Crystals that contain yttrium: selection by formation energy

Target: a formation energy of -0.886 eV/atom, within 0.070 eV/atom, among 9 crystals that contain yttrium. Each candidate is calculated separately with r2SCAN+SOC in the unnamed plane-wave code. Earlier calculations give the following values of the mean nearest-neighbour distance for the candidates.

\begin{tabular}{lrr}
\hline
candidate & structure & mean nearest-neighbour distance (Å) \\
\hline
YSc2N3 & P2\_1/m & 2.260 \\
YIr5 & P6/mmm & 2.699 \\
YInF6 & P4/mmm & 2.099 \\
YNbC2 & R-3m & 2.319 \\
Y3Mg2In & P-3m1 & 3.215 \\
YGa2N3 & P2\_1/m & 1.979 \\
Y3Zn2Cu & P4/mmm & 3.041 \\
YCuTe2 & I-42d & 2.710 \\
YCu2Si2 & I4/mmm & 2.496 \\
\hline
\end{tabular}

The selection uses a trend seen in earlier results for crystals that contain yttrium: a larger mean nearest-neighbour distance mostly comes with a higher formation energy. Run 1: Y3Zn2Cu, formation energy -0.345 eV/atom. Since the result exceeds the target, the search turns to YCuTe2, whose mean nearest-neighbour distance is smaller, at 2.710 Å. Its result is -0.838 eV/atom. This crystal satisfies the tolerance for the target value -0.886 eV/atom, which ends the search after two runs.